### Search over share of S replaced by Te for a target mean nearest-neighbour distance in GeSn3Se4S4 (single layer)

This section follows a search for the share of S replaced by Te that brings the mean nearest-neighbour distance of GeSn3Se4S4 (single layer) to 2.6144 Å, with a tolerance of 0.0090 Å, based on PBEsol runs in GPAW. Runs are available at 0, 25, 50, 75 and 100 % and at no other settings, which means the setting in question can only be one of these.

Starting at 0 %, the calculation gives 2.5423 Å. With the first run placed at an extreme setting and its result too low, the remaining choices all lay on one side of it. The search therefore continued with 25 %, and the result there was 2.5721 Å. A linear estimate from the last two results places the target near 60 %. The closest setting available is 50 %, where the value is 2.6084 Å. The result is within the tolerance of the target, which concludes the search.